**The maximum gap near the Fermi level of VTl3Se4 (I-43m) and the share of Se replaced by As needed to reach a given value**

We now ask at which share of Se replaced by As the maximum gap near the Fermi level of VTl3Se4 (I-43m) reaches 0.8 eV, to within 0.1 eV, and we answer this with calculations using LDA in CP2K. The crystal structures used here had been relaxed beforehand with PBEsol. Here the choice is limited: a run can be performed at 0, 6.25, 12.5 and 25 %, and at no other setting.

We begin at 25 %, where the calculation yields 0.3 eV. The first run was made at one end of the range of settings, and its value came out too low. Only settings on one side of it are left to try, so we turn next to 12.5 %, which gives 0.8 eV. With 0.8 eV at 12.5 %, the target of 0.8 eV is reached, and the search ends after two runs.